**Matching a chosen transverse speed of sound within a set of crystals of space group Cm**

We want to find, among 11 crystals of space group Cm, one with a transverse speed of sound of 2.680 km/s give or take 0.060 km/s. Each candidate is calculated in turn using UPET 0.3.1 with PET-MAD-S 1.6.

Each candidate's volume per atom is known from previous calculations and is listed below.

| candidate | volume per atom (Å³) |
|---|---|
| Al3Ga2InP2N4 | 14.36 |
| Ga6As3P2N | 19.78 |
| Mg4Te2SeS | 28.79 |
| Y2ScAlGaN5 | 11.87 |
| Zr4Si3Ge5 | 17.79 |
| NaLi2Sc3N3Cl3 | 14.80 |
| Si3Ge4Sn3 | 25.47 |
| In4SbAsP2 | 28.52 |
| Al4SbAsP2 | 23.20 |
| Ga4SbAsP2 | 22.89 |
| AlGaIn4Sb6 | 32.97 |

Previous results for crystals of space group Cm show transverse speed of sound mostly decreasing as volume per atom increases, so the candidates are chosen with that in mind. First up is Y2ScAlGaN5. The calculation gives a transverse speed of sound of 3.355 km/s. The result is above the target. Next is Zr4Si3Ge5, whose volume per atom is larger at 17.79 Å³, and it comes out at 3.460 km/s. This did not go as the rule of thumb suggested: Zr4Si3Ge5 took us further from the target, so there is more to it than the volume per atom. We need to come down, so we try Si3Ge4Sn3, whose volume per atom of 25.47 Å³ is larger. The calculation gives 2.694 km/s. That matches 2.680 km/s within the tolerance, so this crystal is the one, found after three runs.